Finding the pressure at which RbGeIBr2 (P4/mmm) reaches a chosen volume per atom

Calculations with PBE in the unnamed code are used to find out which pressure brings the volume per atom of RbGeIBr2 (P4/mmm) to 29.328 Å³, to within 0.400 Å³. Only a fixed set of settings is available for the runs, namely 0, 2, 4 and 8 GPa.

A first run is made at 0 GPa, and it gives 36.884 Å³. At this stage the value is too high. Since pressure lowers the volume per atom, the search moved to 2 GPa, and the calculation there gave 34.039 Å³.

Drawing a straight line through the last two results puts the target at about 5.3 GPa. The closest available setting is 4 GPa, and there the value is 32.050 Å³. A straight line through the last two runs reaches the target at about 6.7 GPa. The nearest setting available is 8 GPa, which gives 29.301 Å³. This meets the target of 29.328 Å³ within the tolerance, and the search ends.